**Screening crystals that contain phosphorus for a target density**

The question is which of 14 crystals that contain phosphorus has a density of 6.1 g/cm³, within 0.3 g/cm³. The density is calculated with PBEsol in VASP, one candidate at a time. The table below gives the known mean atomic mass of each candidate.

```json
[
  {"candidate": "Ga3In3AsP5", "structure": "P3m1", "mean atomic mass (u)": 65.29},
  {"candidate": "Al2Sb2AsP3", "structure": "P3m1", "mean atomic mass (u)": 58.17},
  {"candidate": "In6As4PN", "structure": "Pm", "mean atomic mass (u)": 86.13},
  {"candidate": "In3AuP2Te2", "structure": "P-4m2", "mean atomic mass (u)": 107.32},
  {"candidate": "GaInP2", "structure": "Pm", "mean atomic mass (u)": 61.62},
  {"candidate": "Ca4AsPO", "structure": "I4mm", "mean atomic mass (u)": 40.32},
  {"candidate": "Pt2PN3", "structure": "P2_1", "mean atomic mass (u)": 77.19},
  {"candidate": "Cd2Ge2BiAs2P", "structure": "C2", "mean atomic mass (u)": 94.98},
  {"candidate": "B8SbAsP6", "structure": "Amm2", "mean atomic mass (u)": 29.31},
  {"candidate": "CoIrAsP", "structure": "Pmm2", "mean atomic mass (u)": 89.26},
  {"candidate": "Nb3AsP2", "structure": "Cm", "mean atomic mass (u)": 69.26},
  {"candidate": "In3AsP2", "structure": "Pmm2", "mean atomic mass (u)": 80.22},
  {"candidate": "Li2FeP2S6", "structure": "P312", "mean atomic mass (u)": 29.46},
  {"candidate": "CsPH2O4", "structure": "P2_1/m", "mean atomic mass (u)": 28.74}
]
```

Earlier results for crystals that contain phosphorus show that those with a higher mean atomic mass mostly have a higher density. That is a useful guide when choosing the next candidate. First up is Al2Sb2AsP3, with a density of 3.9 g/cm³. The result is below the target, so I moved to a crystal with a higher mean atomic mass, namely In3AsP2 (80.22 u). That gives 5.1 g/cm³. A straight line through the last two results puts the target at a mean atomic mass of about 98.59 u. Of the remaining candidates, Cd2Ge2BiAs2P comes nearest (94.98 u), and it gives 6.0 g/cm³. So this crystal is the one, found after three runs.